Picking a crystal with a set change in volume per atom from point defects in crystals that contain molybdenum

The question is which of 12 point defects in crystals that contain molybdenum has a change in volume per atom of 2.04 %, within 0.20 %. The change in volume per atom is calculated with PBE+D3(BJ) in the unnamed plane-wave code, one candidate at a time.

From earlier calculations, the distance to the site's neighbours of each candidate is already known:

| candidate | crystal structure | defect | mean distance to neighbours (Å) |
|---|---|---|---|
| Mo4Se5S3 | Cm | Ta-doped, cell of 24 atoms | 2.528 |
| ReWMo2Se8 | Imm2 | 6.25% P | 2.428 |
| Mo4SeS7 | P3m1 | Sb-doped, cell of 48 atoms | 2.647 |
| NbW2MoSe8 | P3m1 | Sb-doped, cell of 48 atoms | 2.680 |
| TiPdMoS6 | Cm | Se-doped, cell of 27 atoms | 2.626 |
| TaMo3Se2S6 | Pm | N-doped, cell of 24 atoms | 2.001 |
| WMoS2O2 | P-6m2 | F-doped, cell of 24 atoms | 2.229 |
| Mo2TeSe3 | P3m1 | Bi-doped, −1.5% biaxial strain in the (0001) plane, cell of 24 atoms | 2.846 |
| WMoSe2S2 | P3m1 | P-doped, cell of 36 atoms | 2.412 |
| MoTe4Br | P-1 | Sb-doped, cell of 24 atoms | 2.842 |
| TaW2MoS8 | Pmm2 | Cl-doped, cell of 24 atoms | 2.488 |
| TaMo3S8 | P-6m2 | 3.12% N | 2.011 |

Among point defects in crystals that contain molybdenum, a larger distance to the site's neighbours mostly goes with a larger change in volume per atom, at least in earlier results. That is a useful guide here.

1. First up is P-doped WMoSe2S2, which gives -0.57 %.
2. The value falls short, so the choice falls on Sb-doped MoTe4Br, which has a larger distance to the site's neighbours of 2.842 Å. It gives -1.23 %.
3. That moved away from the target for Sb-doped MoTe4Br, so the rule based on distance to the site's neighbours clearly has limits. With the last result too low, Bi-doped Mo2TeSe3 follows (distance to the site's neighbours 2.846 Å, which is larger), and it gives 1.94 %.

Done: Bi-doped Mo2TeSe3 gives 1.94 %, close enough to 2.04 %, after three runs.